Which pressure gives Zr2HfTiO8 (P-4m2) a lattice parameter c of 10.23 Å, within 0.02 Å? We answer this with PET-MAD-S 1.6 calculations in UPET 0.3.1. We treat the settings as a discrete list: 0, 4, 8 and 16 GPa. A run at any value outside this list is not possible.

A first calculation at 0 GPa gives 10.44 Å.

The last value is too high, and pressure usually shortens the lattice parameters. So we step to 4 GPa, where the calculation returns 10.33 Å.

We fit a straight line to the last two runs and read off about 7.6 GPa. The run at 8 GPa, nearest to that, gives 10.23 Å.

This hits the target. The answer is 8 GPa, with 10.23 Å.